# Adjusting the share of Pt replaced by Pd to obtain a given density in PtAs2 (Pa-3)

At which share of Pt replaced by Pd does the density of PtAs2 (Pa-3) come to 9.85 g/cm³, within 0.10 g/cm³? I answered this with calculations using r2SCAN in GPAW. Only 0, 25, 50, 75 and 100 % can be used as settings.

The first run, at 100 %, gives 7.77 g/cm³. The value from the first run, taken at an end of the range, was too low. The settings left to try all lie on the same side of it. Of these, 75 % is next, with a result of 8.46 g/cm³. A linear estimate from the last two points gives about 25 %, so I chose the nearest available setting, 25 %. This yields 9.86 g/cm³. That is close enough to the target of 9.85 g/cm³, and no further runs were needed.